In this section I try to find which of 12 films with (111) faces has a maximum atomic spin moment of 3.077 μB to within 0.100 μB, calculating the maximum atomic spin moment of one candidate after another with PBE in SIESTA 5.4.2. The density of states near the Fermi level of each candidate is already known from earlier calculations and is listed in the table below.

```
candidate       crystal structure                     film  DOS within 0.2 eV of the Fermi level (states/eV per atom)
Fe3Pd(111)             Cu3Au type                    4.3 Å                                                       1.30
MnNi6Pt(111)                    –   8 Å, Mn at the surface                                                       1.27
CoNi(111)                       –   8 Å, Ni at the surface                                                       1.41
Ni2Cu(111)                      –  12 Å, Cu at the surface                                                       1.29
Co(111)                       fcc                    8.1 Å                                                       0.79
CoPd(111)                       –   8 Å, Pd at the surface                                                       0.91
CoRh(111)                       –   8 Å, Rh at the surface                                                       1.39
Fe2Ni3Pt3(111)                  –   8 Å, Pt at the surface                                                       0.75
AlNi6Pt(111)                    –   8 Å, Al at the surface                                                       1.45
MnNi3(111)             Cu3Au type                    8.2 Å                                                       1.00
Fe3Pt(111)             Cu3Au type                    8.6 Å                                                       1.21
Co3Ru2(111)                     –  10 Å, Ru at the surface                                                       1.39
```

Earlier results for films with (111) faces show that those with a higher density of states near the Fermi level mostly have a smaller maximum atomic spin moment, and this trend was used to guide the choice of candidates.

The search begins with MnNi6Pt(111), for which the calculation gives 3.937 μB. Because the last result is too high, AlNi6Pt(111) was taken next, as its density of states near the Fermi level of 1.45 states/eV per atom is higher, and the calculation gives 0.495 μB. According to a straight line through the last two results, a density of states near the Fermi level of about 1.31 states/eV per atom should meet the target. The closest of the remaining crystals is Fe3Pd(111), with 1.30 states/eV per atom, which gives 3.038 μB. Since this result lies within the tolerance, this crystal is the one being looked for, and the search was complete after three runs.